**Solution: choosing the share of La replaced by Sr that gives La2AuPt (Amm2) its wanted lattice parameter b**

Using PBE in SIESTA, runs at several settings of share of La replaced by Sr are made until the lattice parameter b of La2AuPt (Amm2) lies within 0.0010 Å of 4.0302 Å. Only the following settings are available: 0, 8.33, 12.5 and 25 %.

The first run, at 12.5 %, gives 4.0341 Å. That is too high, and one run alone does not show which way to go, so a second run is made at 25 %. It gives 4.0437 Å. By a linear estimate from the last two runs, the target lies near 7.4 %. The closest setting available, 8.33 %, gives 4.0305 Å. Here the result meets the target of 4.0302 Å within the tolerance, and the search is finished.